### Crystals of space group R3m: search for a given mean nearest-neighbour distance

The question was which of 13 crystals of space group R3m has a mean nearest-neighbour distance of 2.7122 Å, within 0.0400 Å. We calculated the mean nearest-neighbour distance for one candidate at a time with PBEsol in VASP. The candidates and their already known mean atomic masses were as follows.

| candidate | mean atomic mass (u) |
|---|---|
| BaZrPCl | 74 |
| SiSn3Pb6 | 163 |
| SrZnTeSe | 90 |
| MgBe3Se2S2 | 34 |
| CaGeCO | 35 |
| Ca3AsPO8 | 27 |
| GaInSb2 | 107 |
| Ga2In3As5 | 86 |
| MgZn2CdO4 | 41 |
| ScTiO3 | 28 |
| Ca3BiPO8 | 38 |
| MgCd4Te5 | 111 |
| Ca3SbPO8 | 31 |

Among crystals of space group R3m, a higher mean atomic mass had mostly gone with a larger mean nearest-neighbour distance in earlier results, and we chose candidates accordingly.

For ScTiO3, the first candidate, the result was 1.9513 Å. Too low. The next candidate, GaInSb2, had a higher mean atomic mass of 107 u and came out at 2.6947 Å. So this was the crystal in question, found after two runs.